## Crystals of space group P6/mmm: locating a crystal with a prescribed mean nearest-neighbour distance

To identify a crystal with a mean nearest-neighbour distance of 2.860 Å (tolerance 0.020 Å) among 12 crystals of space group P6/mmm, PBEsol calculations were run in VASP for one candidate at a time. The following table gives the mean atomic mass of each candidate, which was available beforehand.

\begin{tabular}{lr}
\hline
candidate & mean atomic mass (u) \\
\hline
ScBe5 & 15.0 \\
TaAl2 & 78.3 \\
LaAg3B2 & 80.7 \\
La2Al3Ga3Pt4 & 112.4 \\
LuRu3Si2 & 89.1 \\
Sc2Ta2Al3 & 76.1 \\
FePb & 131.5 \\
Cd & 112.4 \\
LaRu3As2 & 98.7 \\
HfBe5 & 37.3 \\
KAu5 & 170.7 \\
MgMn6Ge6 & 60.7 \\
\hline
\end{tabular}

Earlier results for crystals of space group P6/mmm had shown a tendency for those with a higher mean atomic mass to have a larger mean nearest-neighbour distance as well, and the search made use of this.

1. A first calculation for MgMn6Ge6 yielded a mean nearest-neighbour distance of 2.505 Å.
2. The next candidate, FePb, was chosen for its higher mean atomic mass of 131.5 u, because the previous value was too low. It gave 2.716 Å.
3. As the last result was too low, the search moved to a higher mean atomic mass and took KAu5 (170.7 u), giving 2.855 Å.

This matched the target of 2.860 Å within the tolerance, so this crystal was the one being looked for.